# Finding a crystal with a chosen defect formation energy among barium vacancies

In this exercise we search among 16 barium vacancies for one whose defect formation energy is 2.033 eV within 0.300 eV. Each candidate is calculated in turn with PET-OMat-S in UPET. From earlier calculations we have the outward shift of the neighbours for each candidate. These values are shown below.

| candidate | crystal structure | defect | mean outward shift of neighbours (Å) |
|---|---|---|---|
| BaPd2BiSb | Pmm2 | Ba vacancy (next to 6 Bi, 9 Pd and 3 Sb), cell of 29 atoms | −0.007 |
| BaPd2 | cubic Laves | Ba vacancy, cell of 23 atoms | −0.059 |
| Ba3Sr3GaBiO2 | P-4m2 | Ba vacancy (14-fold site), cell of 29 atoms | 0.049 |
| Ba2BiSb2 | Immm | Ba vacancy, cell of 24 atoms | 0.008 |
| BaSnO3 | cubic perovskite | Ba vacancy, cell of 34 atoms | 0.124 |
| K2BaSi4 | Ima2 | Ba vacancy (16-fold site), cell of 27 atoms | −0.022 |
| Ba3Ca | P6_3/mmc | Ba vacancy, cell of 23 atoms | −0.031 |
| Ba2ZrSnO6 | I4/m | Ba vacancy, cell of 29 atoms | 0.061 |
| BaCd2Sb2 | P-3m1 | Ba vacancy, cell of 29 atoms | −0.036 |
| Ba2LaTaCu2O8 | P4/mmm | Ba vacancy, cell of 27 atoms | 0.051 |
| AcBa3 | P6_3/mmc | Ba vacancy, cell of 23 atoms | −0.036 |
| BaTi2Sb2S | P4/mmm | Ba vacancy, cell of 23 atoms | −0.049 |
| BaFe2As2 | I4/mmm | Ba vacancy, cell of 24 atoms | −0.021 |
| BaZrO3 | cubic perovskite | Ba vacancy, cell of 39 atoms | 0.108 |
| Ba3Hf2SnO9 | P-3m1 | Ba vacancy (site 2 of 2), cell of 29 atoms | 0.036 |
| BaTaO3 | cubic perovskite | Ba vacancy, cell of 34 atoms | 0.042 |

Earlier results for barium vacancies show that those with a larger outward shift of the neighbours mostly have a higher defect formation energy, and we use this to guide the choice among the candidates.

We start with the Ba vacancy in Ba2BiSb2, for which the calculation gives 2.918 eV. Since the result is too high, we choose the Ba vacancy in BaPd2BiSb, whose outward shift of the neighbours of −0.007 Å is smaller. The calculation gives 3.186 eV. With the Ba vacancy in BaPd2BiSb the value moved the wrong way, which shows that the outward shift of the neighbours is not the only thing that matters. We carry on. We are above the target and therefore move to a smaller outward shift of the neighbours. For the Ba vacancy in Ba3Ca, at −0.031 Å, we find 0.806 eV. Joining the last two results by a straight line, we expect the target near an outward shift of the neighbours of −0.019 Å. The closest remaining candidate is the Ba vacancy in BaFe2As2, at −0.021 Å, which yields 2.340 eV. The value lies above the target, so the next candidate should have a smaller outward shift of the neighbours. We take the Ba vacancy in K2BaSi4, with −0.022 Å, and obtain 2.096 eV. This crystal is therefore the one we were looking for.